**Target volume per atom of Na2CrNiF7 (Imma): scan in biaxial strain in the (001) plane**

Target: volume per atom of Na2CrNiF7 (Imma) equal to 12.140 Å³ (tolerance 0.010 Å³). Varied: biaxial strain in the (001) plane. Method: r2SCAN, VASP 6.6.1. Calculations are available only at -1.5, -1, -0.5 and 0 %.

At 0 %, the first calculation yields 12.213 Å³.

The current value is too high. Since stretching a crystal usually gives it more volume, the next setting is -1 %, which gives 12.065 Å³.

The last two runs, joined by a straight line, give an estimate of -0.49 %. At -0.5 %, the nearest setting available, the result is 12.139 Å³.

That lies within the tolerance, so no further runs are made.